# Progress on finding a wanted phonon-limited resistivity at 300 K among crystals of space group I4/mmm that contain molybdenum

This report follows a search among 11 crystals of space group I4/mmm that contain molybdenum. The target is a phonon-limited resistivity at 300 K of 9.64 μΩ cm within 0.40 μΩ cm, and we calculate each candidate with r2SCAN in the unnamed code.

Earlier calculations provide the Drude plasma energy of each candidate, listed below.

| candidate | Drude plasma energy (eV) |
|---|---|
| WMo2 | 7.987 |
| Ta3Mo2 | 7.062 |
| Ta2Mo3 | 7.137 |
| Nb2Mo3 | 7.159 |
| MoSi2 | 2.299 |
| TiMo2 | 6.151 |
| W2Mo | 7.702 |
| Pt3Mo | 5.382 |
| VMo2 | 7.136 |
| NbMo2 | 7.269 |
| TaMo2 | 6.951 |

Among crystals of space group I4/mmm that contain molybdenum, a higher Drude plasma energy mostly goes with a lower phonon-limited resistivity at 300 K, according to earlier results. The search uses this to pick candidates.

For W2Mo, the first candidate, we get 5.53 μΩ cm. We are below the target and move to a lower Drude plasma energy: TiMo2, at 6.151 eV, yields 9.80 μΩ cm. This crystal meets the criterion, and the search closes.